Of 12 crystals that contain carbon, we looked for one with a band gap of 6.99 eV to within 0.20 eV, calculating the band gap with G0W0@HSE06 in VASP for one candidate at a time. Before these calculations, the crystal structures were relaxed with HSE06.

For guidance, the mean atomic mass was already available for every candidate, as listed.

| candidate | structure | mean atomic mass (u) |
|---|---|---|
| ZnCN2 | R-3m | 26.4 |
| NaLiCO3 | P6_3/mmc | 15.0 |
| GeC | zinc blende | 42.3 |
| MgCN2 | R-3m | 16.1 |
| SiC | P3m1 | 20.0 |
| MgZnC2N4 | P2/m | 21.2 |
| MgZn3C4N8 | R-3m | 23.8 |
| ZrHf2SiC4 | P3m1 | 65.5 |
| SiC | zinc blende | 20.0 |
| Li2CO3 | P6_3/mmc | 12.3 |
| Mg3ZnC4N8 | R-3m | 18.6 |
| SiC2N4 | Pn-3m | 15.4 |

In earlier results for crystals that contain carbon, the band gap was mostly smaller when the mean atomic mass was higher. The candidates were chosen with this in mind.

First, MgCN2 was calculated and gave 6.68 eV.

The result was below the target, so Li2CO3 came next, at a lower mean atomic mass of 12.3 u. It gave 7.05 eV.

This was the crystal the search had been looking for, found after two runs.